The task is to find the share of Ga replaced by In at which AlGa3AsP3 (R3m) has a lattice parameter b of 4.103 Å, to within 0.008 Å. The answer is sought through PBE calculations in VASP 6.6.1. Only the settings 0, 33.3, 66.7, 83.3 and 100 % may be used for the runs.

At 66.7 %, the starting point, the result is 4.086 Å.

The result lies below the target. To learn which way to go, a second calculation is made at 83.3 %, giving 4.125 Å.

No available setting meets the target. Settings 66.7 % and 83.3 % are adjacent and bracket 4.103 Å, yet both miss it by more than the tolerance. The nearer result, 4.086 Å, comes from 66.7 %, and a straight line between the two results crosses the target at roughly 74 %.